The question addressed here is which pressure yields a lattice parameter c of 10.84 Å for Ge4TeSeS2 (I-4m2), within 0.02 Å. It is answered by PBE calculations in VASP. Runs can be carried out at 0, 2, 4 and 8 GPa and at no other settings.

The initial run is performed at 0 GPa and gives 11.25 Å. Because pressure usually shortens the lattice parameters, and the current value is too high, the search was moved to 4 GPa. There, 11.03 Å was obtained. A straight line through the last two results reaches the target at about 7.5 GPa. The nearest available setting, 8 GPa, gives 10.85 Å. The result therefore agrees with the target of 10.84 Å within the tolerance, so no further runs were made. In total, three runs were required.